We look for the biaxial strain in its plane that brings the mean nearest-neighbour distance of NbSeS (single layer) to 2.500 Å, to within 0.002 Å, with AM05 calculations run in SIESTA 5.4.2. Runs can be done only at -3, -1.5, 0, +1.5 and +3 %.

The first run, at 0 %, gives 2.511 Å. The value so far is too high. Since stretching a crystal usually moves its atoms apart, the next setting is −3 %, which gives 2.490 Å. A linear estimate based on the last two runs gives about −1.6 %. The closest setting available is −1.5 %, with 2.500 Å. That meets the target 2.500 Å within the tolerance. Search complete after three runs.